Using HSE06@PBE in GPAW 26.7.0, we searched for the pressure giving a minimum direct gap of 3.793 eV for Rb2S (antifluorite), to within 0.030 eV. All structures had first been relaxed with PBEsol. Runs were possible only at 0, 1, 2 and 3 GPa.

The first run, at 0 GPa, gave 3.423 eV. With the first run at one end of the range and its value too low, the remaining settings all lay on one side. We ran 2 GPa next and obtained 3.785 eV. It was within the tolerance, so the search stopped there.